Among 11 crystals that contain nitrogen, we want one with a band gap of 1.3 eV, accepting a deviation of up to 0.1 eV. The candidates are run one by one with LDA in SIESTA 5.4.2. The crystal structures were relaxed beforehand with PBE, a different method from the one used for these values.

The candidates and their known mean atomic mass are listed in the table.

```json
[
  {"candidate": "Zr2HfVN4 (P4mm)", "mean atomic mass (u)": 58.5},
  {"candidate": "HfTiCN (P4/mmm)", "mean atomic mass (u)": 63.1},
  {"candidate": "InAlN2 (Pmn2_1)", "mean atomic mass (u)": 42.5},
  {"candidate": "Si3N4 (Fd-3m)", "mean atomic mass (u)": 20.0},
  {"candidate": "TaN (rock salt)", "mean atomic mass (u)": 97.5},
  {"candidate": "Y2TaNO8 (Cm)", "mean atomic mass (u)": 41.7},
  {"candidate": "Ti2Si2SN4O (Cm)", "mean atomic mass (u)": 25.6},
  {"candidate": "Hf3Ge3N8 (P-6)", "mean atomic mass (u)": 61.8},
  {"candidate": "Ti2N2O (Cc)", "mean atomic mass (u)": 27.9},
  {"candidate": "Zr2HfCN2 (C2/c)", "mean atomic mass (u)": 66.8},
  {"candidate": "NbN (I4_1md)", "mean atomic mass (u)": 53.5}
]
```

Among crystals that contain nitrogen, a higher mean atomic mass has mostly gone together with a smaller band gap in earlier results. That trend helps decide which candidate to try next.

Our first calculation was for Y2TaNO8. Its band gap is 0.4 eV. Since the value is too low, we picked Si3N4, which has a lower mean atomic mass of 20.0 u. The result is 3.2 eV. The last two results define a straight line that reaches the target at a mean atomic mass of about 34.7 u. Among those left, Ti2N2O is closest (27.9 u), and its result is 1.4 eV. The result lies close enough to 1.3 eV, which makes this crystal the one we wanted. The search ended after three runs.